The mean nearest-neighbour distance of CrN (I4/mmm) is to be brought to 2.055 Å, within 0.002 Å, by varying the strain along [110] under uniaxial stress. Each run is a PBE calculation in VASP. The accessible settings are limited to -2.4, -1.6, -0.8 and 0 %.

The search starts at 0 %, which gives 2.060 Å. The result so far is too high. As stretching a crystal usually moves its atoms apart, the search moves to -1.6 %, which yields 2.040 Å. With the target between the results at -1.6 % and 0 %, the next setting is -0.8 %, giving 2.056 Å. This matches the target of 2.055 Å within the tolerance, so the search ends after three runs.